The task is to find, among 9 crystals that contain lanthanum, one whose bulk modulus is 50.6 GPa to within 5.0 GPa. Each candidate is calculated in turn with PBE in CP2K. The table below lists the mean nearest-neighbour distance for each candidate, taken from earlier calculations.

\begin{tabular}{lrr}
\hline
candidate & structure & mean nearest-neighbour distance (Å) \\
\hline
LaRu4As12 & Im-3 & 2.52 \\
LaTe & rock salt & 3.25 \\
LaYCl6 & P-6 & 2.88 \\
LaSn2Pb & P4/mmm & 3.47 \\
LaTaGe2O8 & I-4m2 & 1.86 \\
LaYB4C4 & P4/m & 1.78 \\
LaAlO3 & R-3c & 2.04 \\
LaMoGe3 & P6\_3/mmc & 2.73 \\
LaYMgOs & F-43m & 3.16 \\
\hline
\end{tabular}

Since earlier results for crystals that contain lanthanum show the bulk modulus mostly falling as the mean nearest-neighbour distance rises, we choose candidates with this in mind.

The first candidate is LaMoGe3, and its bulk modulus comes out as 103.5 GPa.

Too high. We therefore choose LaTe, whose mean nearest-neighbour distance is larger (3.25 Å), and find 56.7 GPa.

The linear estimate from the last two results is a mean nearest-neighbour distance of about 3.32 Å. We take LaSn2Pb, whose mean nearest-neighbour distance of 3.47 Å is nearest, and obtain 51.2 GPa.

That matches the target of 50.6 GPa, and the search is complete.